**Finding the share of Cl replaced by Br that gives HfTiCl8 (P2) a desired formation energy**

We want to find the share of Cl replaced by Br at which HfTiCl8 (P2) has a formation energy of -1.7638 eV/atom, to within 0.0200 eV/atom, using PET-MAD-S 1.6+D3(BJ) calculations in UPET. Calculations are available only at the following settings: 0, 12.5, 62.5, 75 and 100 %.

The first run, at 12.5 %, gives -1.9726 eV/atom. That falls short of the target. To learn which direction helps, we make a second run at 75 %, which gives -1.7672 eV/atom. That is close enough to the target of -1.7638 eV/atom, and the search stops.